We want the share of Al replaced by In at which AlP (NiAs type) has a volume per atom of 20.6 Å³, to within 0.2 Å³. The runs use PET-OMat-S in UPET. The available settings are 0, 12.5, 62.5, 75 and 100 %. There are no runs at any other setting.

First run, at 12.5 %: 16.9 Å³. 75 % next, since the result is too low and a single run shows no direction. It gives 20.5 Å³. That is within the tolerance, so the search stops here.